For AlHO2 (Pa-3), the strain along [001] under uniaxial stress is changed until the minimum direct gap comes to 5.421 eV, within 0.010 eV. Method: PBE. Program: GPAW 26.7.0. The calculations use structures relaxed beforehand with r2SCAN. Runs are available only at 0, +0.8, +1.6 and +2.4 %.

Starting at 0 % gives 5.600 eV. First run: extreme setting, value too high. Remaining settings lie on one side. Run at +1.6 % gives 5.451 eV. Right direction, but not far enough. So the next run is at +2.4 %. Result: 5.376 eV. Settings +1.6 % and +2.4 % bracket the target of 5.421 eV. Both miss the tolerance. +1.6 % comes closest, with 5.451 eV. The target would be reached at about +1.92 % on a straight line between them.